Search among crystals of three elements for a target Young's modulus

Sought is the crystal among 13 crystals of three elements with a Young's modulus of 58.3 GPa, within 5.0 GPa. The Young's modulus is calculated one candidate at a time with GFN1-xTB in tblite 0.8.0.

Values of mean nearest-neighbour distance already calculated for the candidates are collected in the following table.

| candidate | structure | mean nearest-neighbour distance (Å) |
|---|---|---|
| Ti3SiC4 | P-43m | 1.9217 |
| Ga7As5P2 | R3m | 2.4704 |
| IrRu3O8 | P2/m | 1.8995 |
| In5AsP4 | Cm | 2.5863 |
| Si6Ge7Sn | R3 | 2.4661 |
| CuAg3Br4 | Pm-3m | 2.8816 |
| B5P4N | Cm | 1.8311 |
| Si6GeSn | R3m | 2.4416 |
| Al4As3P | P3m1 | 2.3982 |
| Ge4PbC3 | P3m1 | 1.9995 |
| Ga2InP3 | Imm2 | 2.4393 |
| AlInP2 | I-42d | 2.4293 |
| Al3As2P | I-4m2 | 2.3967 |

In choosing among the candidates, use is made of the observation that, for crystals of three elements, a larger mean nearest-neighbour distance mostly goes with a lower Young's modulus. A Young's modulus of 91.5 GPa is obtained for Ga2InP3, the first candidate. Since the value is too high, In5AsP4 is calculated next for its larger mean nearest-neighbour distance of 2.5863 Å. The result is 61.8 GPa. This matches 58.3 GPa within the tolerance, so the search is concluded with this crystal.